We determine, through calculations with PBEsol in the unnamed code, the pressure at which the band gap of CaSe (rock salt) equals 1.81 eV within 0.01 eV. Only the settings -2, -1, 0, 0.3, 0.7, 1.5, 3, 5, 7.5 and 10 GPa were available for the calculations, and any answer must be drawn from them.

A first calculation at 7.5 GPa gives 1.54 eV. This is too low, and a single run does not show which way to go, so a second run is made at 10 GPa. It gives 1.43 eV. Drawing a straight line through the last two results places the target near 1.36 GPa. The run at 1.5 GPa, the nearest possible setting, gives 1.81 eV. The value is therefore acceptable, and the search concludes after three runs in total.